For La2LuYO6 (P2_1/c), the biaxial strain in the (001) plane was sought at which the band gap equalled 4.449 eV to within 0.010 eV. The runs used PBE in VASP 6.6.1. Calculations could be carried out only at 0, +1, +2 and +3 %.

A first calculation was made at +1 %. The result was 4.390 eV. As the value fell short of the target and one run could not show the direction, a second run was made at +2 %. It returned 4.300 eV. Following a straight line through the last two points, the target was expected at about +0.3 %. The next run, at 0 %, gave 4.454 eV. This value was accepted as within the tolerance, which ended the search.

The runs are tabulated below in the order in which they were performed.

```
strain (%)	band gap (eV)
1	4.390
2	4.300
0	4.454
```